### Finding the right biaxial strain in the (100) plane for a chosen mean nearest-neighbour distance in Al4CoNi3 (Pmmm)

At which biaxial strain in the (100) plane does the mean nearest-neighbour distance of Al4CoNi3 (Pmmm) reach 2.4763 Å, give or take 0.0009 Å? Calculations with PBEsol in Quantum ESPRESSO can answer that. The choice is limited to the settings that can actually be calculated, namely -1, 0, +1 and +2 %.

At 0 %, the first calculation comes out at 2.4609 Å.

With the current value too low, we can use a simple physical fact. Stretching a crystal usually moves its atoms apart. Following this, the search moves to +2 % and obtains 2.4764 Å.

That is close enough, and the search ends.